**Matching a target mean nearest-neighbour distance within crystals of three elements**

We search 10 crystals of three elements for one with a mean nearest-neighbour distance of 2.256 Å, within 0.030 Å, and calculate the mean nearest-neighbour distance with PET-OMat-S in UPET for one candidate at a time. For every candidate, the mean atomic mass is known in advance. The table lists it.

| candidate | structure | mean atomic mass (u) |
|---|---|---|
| Si2Ge5Sn | R3m | 67.25 |
| MgCN2 | I-42d | 16.08 |
| AlCu7Ag8 | P3m1 | 83.42 |
| PdRuSi2 | P2_1 | 65.91 |
| In2AuSb3 | Cc | 131.98 |
| ZrHfN | Pm | 94.57 |
| CoAg2O2 | R-3m | 61.33 |
| InAu2Sb | P2_1/m | 157.63 |
| FePt3B4 | Pm | 85.54 |
| HfTaN2 | Pmmn | 96.86 |

The choice follows a trend from earlier results for crystals of three elements: where the mean atomic mass is higher, the mean nearest-neighbour distance is mostly larger.

First we calculate InAu2Sb and obtain 2.846 Å.

We are above the target and move to a lower mean atomic mass: HfTaN2, at 96.86 u, yields 2.227 Å.

This is the crystal in question, and the search ends after two runs.